The search described here concerns the biaxial strain in the (001) plane at which the mean nearest-neighbour distance of SiC (I-4m2) attains 1.798 Å, allowing a deviation of 0.001 Å. It relies on calculations with PBE+D3(BJ)-ATM, run in the unnamed plane-wave code. For this purpose, computations are limited to the values -2, -1, 0, +1 and +2 %.

At 0 %, the first run produces a value of 1.813 Å. It is known that stretching a crystal usually moves its atoms apart. As the value at this stage is too high, the search proceeds to -1 %, which gives 1.805 Å. Drawing a straight line through the two most recent runs gives an estimate of about -1.9 %. Of the available settings, -2 % lies nearest, and the run there gives 1.798 Å. This agrees with the target within the tolerance, so no further calculation is required.